For Si (diamond), the share of Si replaced by Ge is varied until the Poisson's ratio is within 0.01 of 0.28. The runs use Tersoff in LAMMPS. Results can be obtained for 0, 25, 50, 75 and 100 %, and for no setting in between or beyond.

The search begins at 75 %, which gives 0.21.

Since the result is too low and the direction of change is unknown from one point, a run at 100 % is added. It yields 0.19.

Since the last step moved the value away from the target, the next setting is 50 %, on the opposite side. The result is 0.23.

The change was in the right direction but too small. A run further on, at 0 %, gives 0.28.

The value falls inside the tolerance, which ends the search.